The question here is which of 8 crystals that contain palladium has a longitudinal speed of sound of 4.2 km/s, to within 0.1 km/s. We calculate the longitudinal speed of sound for one candidate at a time with PET-OMat-S in UPET.

From previous calculations, the mean nearest-neighbour distance of each candidate is as follows.

| candidate | mean nearest-neighbour distance (Å) |
|---|---|
| CuPd3 (Cmmm) | 2.725 |
| AuPd (P4/mmm) | 2.849 |
| FeAgPd6 (P4/mmm) | 2.735 |
| MnAlNiPd (P4mm) | 2.540 |
| V4Pd5Pt3 (C2) | 2.676 |
| MnPd7 (Cmmm) | 2.745 |
| Fe9NiPdPt (Pm) | 2.500 |
| TiFePd (Imma) | 2.586 |

In earlier work on crystals that contain palladium, the longitudinal speed of sound has generally been lower where the mean nearest-neighbour distance is larger, so we pick candidates with that in mind.

We start with TiFePd, which gives 5.4 km/s. The result is too high. Choosing a larger mean nearest-neighbour distance, we take AuPd, whose mean nearest-neighbour distance is 2.849 Å, and get 3.5 km/s. The linear estimate from the last two results is a mean nearest-neighbour distance of about 2.752 Å. The closest remaining candidate is MnPd7, at 2.745 Å, which gives 4.2 km/s. This is the crystal in question, found after three runs.